# Adjusting the strain along the line at right angles to a shortest lattice vector under uniaxial stress to give BiSbTe2Se (single layer) a chosen band gap

Here I looked for the strain along the line at right angles to a shortest lattice vector under uniaxial stress that gives BiSbTe2Se (single layer) a band gap of 0.76 eV, allowing a deviation of 0.02 eV. All runs used PW91 in GPAW 26.7.0. The crystal structures themselves had been relaxed beforehand with a different method, r2SCAN. One thing to be aware of is that the setting cannot be varied freely. Runs are possible at 0, +1.5, +3 and +4.5 % and at no other values.

I started at +1.5 %, which gives 0.65 eV. The value is too low, but a single run cannot show which way the setting should change. A second run at +4.5 % gives 0.41 eV. A straight line through the last two runs reaches the target at about +0.1 %. The nearest setting available is 0 %, which gives 0.75 eV. This is close enough to the target of 0.76 eV, and the search ends after three runs.